Using PBE in VASP, we look for the biaxial strain in the (001) plane at which MgF2 (rutile) has a minimum direct gap of 6.732 eV, give or take 0.010 eV. Only the settings -1.6, -0.8, 0, +0.8 and +1.6 % can be used for runs.

The search begins with a run at 0 %, which gives 6.851 eV. Since the result is too high and a single point says nothing about the direction, we add a run at +0.8 %, which gives 6.794 eV. Fitting a straight line to the last two runs places the target at about +1.67 %. We take +1.6 %, the nearest available setting, which yields 6.735 eV. This meets the target within the tolerance, and the search is complete after three runs.